Finding the biaxial strain in the (010) plane that gives LuScTa2Se8 (Cm) a target volume per atom

Here we search for the biaxial strain in the (010) plane that brings the volume per atom of LuScTa2Se8 (Cm) to 28.16 Å³ within 0.10 Å³, using PBE in VASP. Only -3, -1.5, 0, +1.5 and +3 % can be chosen as settings for a run.

We begin with -3 %, which gives 26.50 Å³.

The current value is too low, and since stretching a crystal usually gives it more volume, we choose -1.5 % for the next run. It yields 27.06 Å³.

A straight line through the last two runs reaches the target at about +1.4 %. The nearest setting available is +1.5 %, and it gives 28.20 Å³.

This matches the target of 28.16 Å³ within the tolerance, so the search stops after three runs.